# A target maximum zone-centre phonon frequency without LO shift among crystals that contain indium

Task: find, among 10 crystals that contain indium, a crystal whose maximum zone-centre phonon frequency without LO shift is 343 cm⁻¹ (tolerance 10 cm⁻¹). Method: PBE, program: VASP, one candidate per run. The mean atomic mass is already known for each candidate and is listed below.

| candidate | mean atomic mass (u) |
|---|---|
| AlGa2InSb4 (Cm) | 96 |
| Al3Ga2InSb6 (P31m) | 89 |
| CsInI2 (P-3m1) | 125 |
| CaLiInF6 (P-31c) | 31 |
| In6AsP5 (C222) | 77 |
| In2WO6 (P4_2/mnm) | 57 |
| Al3In2As4N (Cm) | 62 |
| InBAs2 (P-4m2) | 69 |
| ScAl2InN4 (P-42m) | 34 |
| AlInSbP (R3m) | 74 |

For crystals that contain indium, earlier results indicate that the maximum zone-centre phonon frequency without LO shift is mostly lower where the mean atomic mass is higher. The choice of candidates follows this trend.

The first candidate is Al3Ga2InSb6. Its maximum zone-centre phonon frequency without LO shift comes out at 301 cm⁻¹. The last result is too low, so the next candidate has a lower mean atomic mass: In6AsP5, with 77 u. It gives 314 cm⁻¹. Linear estimate: mean atomic mass about 50 u. Nearest remaining candidate: In2WO6, 57 u. Result: 798 cm⁻¹. From the last two results, a straight line places the target near a mean atomic mass of 76 u. Nearest among those left: AlInSbP (74 u). Result: 398 cm⁻¹. The search ends without a match. From the results so far and the rule that guided the search, the wanted crystal should have a mean atomic mass between 74 u and 77 u, but none of the untried candidates falls in that interval. The closest result was that of In6AsP5, at 314 cm⁻¹.